On the pressure required for a prescribed Fermi velocity of CuPt (P4/mmm)

The target is a Fermi velocity of 4.026 ×10⁵ m/s for CuPt (P4/mmm), within 0.004 ×10⁵ m/s. The corresponding pressure is located by a sequence of WC calculations in Quantum ESPRESSO 7.5. The set of settings at which runs are possible is limited to 0, 3, 6, 9 and 12 GPa.

At 9 GPa, the first calculation yields 4.015 ×10⁵ m/s.
As the result is too low and its dependence on the setting is not yet known, a second run follows at 6 GPa, which yields 3.995 ×10⁵ m/s.
The straight line through the two most recent results meets the target at roughly 10.7 GPa. At 12 GPa, the nearest setting that can be used, the calculation gives 4.035 ×10⁵ m/s.
The search ends without a suitable setting. Although 4.026 ×10⁵ m/s lies between the results for the adjacent settings 9 GPa and 12 GPa, both fall outside the tolerance. The nearer result is that for 12 GPa, 4.035 ×10⁵ m/s, and a straight line between the two reaches the target at about 10.6 GPa.